KMgF3 (cubic perovskite): tuning the minimum direct gap through the biaxial strain in the (001) plane

The task is to find the biaxial strain in the (001) plane that brings the minimum direct gap of KMgF3 (cubic perovskite) to 11.855 eV, within 0.020 eV. Each run is a calculation with G0W0@LDA in ABINIT 10.8.3. The structures used here come from an earlier relaxation with PBEsol. Runs are possible at 0, +1, +2 and +3 %, and at no other setting.

At 0 %, the starting point, the value is 11.973 eV. The value from the first run is too high. That run used the outermost setting, so nothing lies further in that direction. We therefore turn to +1 %, and obtain 11.867 eV. This is within the tolerance. No further run is needed.